**CoRh (WC type): reaching a target volume per atom by varying the biaxial strain in the (11-20) plane**

We vary the biaxial strain in the (11-20) plane for CoRh (WC type). The goal is a volume per atom of 13.16 Å³, within 0.01 Å³. The calculations use PBE in CP2K. Settings in between cannot be run. The allowed settings are 0, +0.5, +1 and +1.5 %.

The first setting tried is 0 %. It yields 12.91 Å³.

The result so far is too low. We know that stretching a crystal usually gives it more volume. So the next run uses +0.5 %. It gives 12.99 Å³.

By a straight line through the last two points, the target lies at about +1.56 %. We run at +1.5 %, the nearest setting. This gives 13.16 Å³.

This result matches 13.16 Å³ within the tolerance. So the search is complete.

The next table collects the runs described so far. They are listed in the order they were made.

```
strain (%)  volume per atom (Å³)
0                          12.91
0.5                        12.99
1.5                        13.16
```